**Which of the crystals that contain zirconium has the wanted maximum zone-centre phonon frequency without LO shift**

The task is to find a crystal with a maximum zone-centre phonon frequency without LO shift of 388.8 cm⁻¹, within 20.0 cm⁻¹, among 10 crystals that contain zirconium. Calculations run one by one with PET-OMat-S in UPET.

For each candidate, the volume per atom is already known from earlier calculations. The values are:

\begin{tabular}{lrr}
\hline
candidate & structure & volume per atom (Å³) \\
\hline
ZrCu & CsCl type & 17.40 \\
ZrHfGe2 & Immm & 19.16 \\
ZrHf2C2N & P3m1 & 12.43 \\
Zr4CN3 & C2/m & 12.37 \\
Zr6ZnNi & Pm-3 & 20.25 \\
Zr3HfCN3 & Amm2 & 12.25 \\
ZrHf2TaN4 & Cmmm & 11.51 \\
ZrIn8 & I4/mmm & 25.56 \\
ZrHfN2 & I4\_1/amd & 11.89 \\
ZrCo2Si6 & P-3m1 & 14.79 \\
\hline
\end{tabular}

Earlier results for crystals that contain zirconium show a trend. Those with a larger volume per atom mostly have a lower maximum zone-centre phonon frequency without LO shift. This guides the choice of the next candidate.

1. ZrHf2C2N is calculated first. It gives 630.2 cm⁻¹.
2. The result is above the target. ZrHfGe2 has a larger volume per atom (19.16 Å³) and is tried next. It gives 240.3 cm⁻¹.
3. By a straight line through the last two points, the target lies at a volume per atom of about 16.60 Å³. The next pick is ZrCu (17.40 Å³), which gives 156.1 cm⁻¹.
4. Unexpected: ZrCu ends up further from the target. The volume per atom is not the whole story. The search continues. Since the value is below the target, ZrCo2Si6 follows, with its smaller volume per atom of 14.79 Å³. It gives 399.8 cm⁻¹.

This crystal fits. The search is complete after four runs.